The question was which of 14 crystals that contain tin has a volume per atom of 9.125 Å³, to within 0.700 Å³. I calculated the volume per atom for one candidate at a time with PBE in the unnamed code.

The mean atomic mass of each candidate, which was already available, is shown in the table that follows.

```
candidate         mean atomic mass (u)
SnH5 (I4/mmm)                     20.6
PdSn2S4 (I4/mmm)                  67.4
Sn3O (Im-3m)                      93.0
SnAs2 (I4/mmm)                    89.5
SnH2 (I4/mmm)                     40.2
Be3Sn (I4/mmm)                    36.4
SnSb (rock salt)                 120.2
SnH3 (ReO3 type)                  30.4
Sn3PbO4 (P4mm)                    78.4
SnBiO2 (P6/mmm)                   89.9
Ge4Sn (R-3m)                      81.8
Ga2SnTe2 (P-3m1)                 102.7
Si2Sn5 (P4mm)                     92.8
GeSn5 (P-3m1)                    111.0
```

Past results for crystals that contain tin show the mean atomic mass and volume per atom rising together for the most part, with a higher mean atomic mass generally meaning a larger volume per atom. That shaped the order of the search.

For PdSn2S4, the first candidate, the volume per atom came out as 22.056 Å³. Being above the target, this pointed towards a lower mean atomic mass, so I took SnH5 next, with a mean atomic mass of 20.6 u, and got 8.903 Å³. So this is the crystal in question, and the search ended after two runs.